Which of the 17 films that contain oxygen reaches an ionisation energy of 8.1 eV, within 0.2 eV, follows from calculations with AM05 in SIESTA 5.4.2, run for one candidate at a time.

The table below lists the mean nearest-neighbour distance for each candidate, taken from earlier calculations.

\begin{tabular}{lrrr}
\hline
candidate & crystal structure & film & mean nearest-neighbour distance (Å) \\
\hline
HfO2(110) & I4\_1/amd & 4.2 Å & 1.95 \\
ZrHfO4(001) & P2\_1 & 10.5 Å & 2.02 \\
SiO2(0001) & P3\_121 & 10.9 Å & 1.61 \\
AgAsO2(001) & C2 & 6.3 Å & 1.92 \\
LiTaO3(11-20) & R-3 & 10.5 Å & 1.92 \\
LaLuO3(11-20) & P3m1 & 7.5 Å & 2.18 \\
RbLaO2(11-20) & R-3m & 5.6 Å & 2.45 \\
AlGa3O6(100) & – & 12 Å, Al at the surface & 1.87 \\
MgZn3O4(010) & Amm2 & 11.7 Å & 1.92 \\
NbCuO3(100) & C2/m & 7.6 Å & 1.84 \\
BaO(110) & rock salt & 9.8 Å & 2.60 \\
Ga3InO6(100) & – & 12 Å, In at the surface & 1.90 \\
In2O3(0001) & P3\_121 & 9.8 Å & 2.12 \\
CsClO3(11-20) & R3m & 12.7 Å & 1.86 \\
GeO2(0001) & P3\_221 & 7.6 Å & 1.78 \\
ZnO(10-10) & – & 8 Å, O at the surface & 1.91 \\
TiSnO4(100) & I-4m2 & 7.8 Å & 1.93 \\
\hline
\end{tabular}

Earlier results for films that contain oxygen show that those with a larger mean nearest-neighbour distance mostly have a lower ionisation energy. This guides the choice of candidates.

A calculation for Ga3InO6(100), the first candidate, gives an ionisation energy of 6.8 eV. Too low. A candidate with a smaller mean nearest-neighbour distance follows, namely GeO2(0001) at 1.78 Å, and yields 8.1 eV. With this match, the search concludes after two runs.